Using PET-OMat-S in UPET, we search for the biaxial strain in the (0001) plane at which the mean nearest-neighbour distance of Fe2Ni3 (P-3m1) equals 2.44 Å within 0.01 Å. The available settings are limited to -4.5, -3, -1.5 and 0 %.

Starting at -3 % gives 2.41 Å.
The value so far is too low. Since stretching a crystal usually moves its atoms apart, the next run used -1.5 %, which gave 2.44 Å.
This is close enough to the target, and the search ends after two runs.